Searching crystals of four elements for a chosen formation energy

This search runs through 8 crystals of four elements, one PBEsol calculation in VASP 6.6.1 at a time, until a formation energy of -1.592 eV/atom, within 0.060 eV/atom, turns up. The table below shows the mean nearest-neighbour distance of every candidate, taken from earlier calculations.

```
candidate          mean nearest-neighbour distance (Å)
ZrSi2SnC2 (P3m1)                                  2.04
Al3Ga4As3N4 (Cm)                                  2.04
Al2Ga2AsN3 (Fmm2)                                 1.99
MgSnTeS (P4/mmm)                                  2.88
CdHg3TeS3 (P3m1)                                  2.57
V2InTlO6 (R3)                                     1.77
Sc3In3WO12 (R3)                                   2.01
ZrTaNb2N4 (P3m1)                                  2.19
```

Among crystals of four elements, a larger mean nearest-neighbour distance mostly goes with a higher formation energy, according to earlier results. The search uses this to pick its next candidate.

MgSnTeS goes first, with a formation energy of -0.612 eV/atom.

Since the value lies above the target, we choose CdHg3TeS3 for its smaller mean nearest-neighbour distance, 2.57 Å. Its result is -0.242 eV/atom.

The result for CdHg3TeS3 moves away from the target, against the rule of thumb, so the mean nearest-neighbour distance is not all that counts. The search continues. To bring the value down, we try ZrSi2SnC2, with a mean nearest-neighbour distance of 2.04 Å, which is smaller. It returns 0.286 eV/atom.

Against expectation, ZrSi2SnC2 takes the result further from the target. The mean nearest-neighbour distance clearly does not settle everything, and the search goes on. Since the value lies above the target, we choose V2InTlO6 for its smaller mean nearest-neighbour distance, 1.77 Å. Its result is -1.629 eV/atom.

The result meets the target of -1.592 eV/atom, so this crystal is the answer.